Using r2SCAN in the unnamed plane-wave code, the share of Ga replaced by Mg is varied until the lattice parameter a of AlGaPN (R3m) lies within 0.003 Å of 3.430 Å. Runs are possible at 0, 7.69, 14.29 and 25 % only, so the answer has to be one of these settings.

The search begins at 25 %, with a result of 3.409 Å. With the first setting already at the limit of the range and its result too low, every remaining candidate lies on one side. Next in line is 14.29 %, with a result of 3.430 Å. That result lies close enough to 3.430 Å, so no further run is needed.